We want to find the biaxial strain in the (11-20) plane at which Si (P6_3/mmc) attains a mean nearest-neighbour distance of 2.333 Å, to within 0.002 Å. This is done with a series of calculations using Stillinger-Weber in LAMMPS 22 Jul 2025. Runs can be made at -3.6, -2.4, -1.2 and 0 %, but not at values in between or beyond these.

A first calculation at 0 % returns 2.352 Å. The result up to this point is too high. It is known that stretching a crystal usually moves its atoms apart, so the setting has to be shifted accordingly, and with -2.4 % the calculation gives 2.318 Å. The linear estimate based on the two most recent runs is about -1.3 %. Since -1.2 % is the nearest setting available, we calculate there and find 2.334 Å. Since this is within the tolerance, no further runs are needed, and the search ends after three runs.